The question was at which biaxial strain in the (0001) plane the minimum direct gap of Al4Se3S (P3m1) reached 2.263 eV, within 0.004 eV. I answered it with calculations using LDA in VASP. I was limited to runs at -1.5, -1, -0.5 and 0 %, so no intermediate settings were tried.

Starting at 0 %, I got 2.094 eV. The result from the first run, made at an end setting, was too low. Because no setting existed past that end, the search could only continue in one direction, and −0.5 % gave 2.216 eV. Still not far enough, though the direction was right, so I continued to −1 %. That gave 2.263 eV. Since that was close enough to 2.263 eV, no further runs were needed.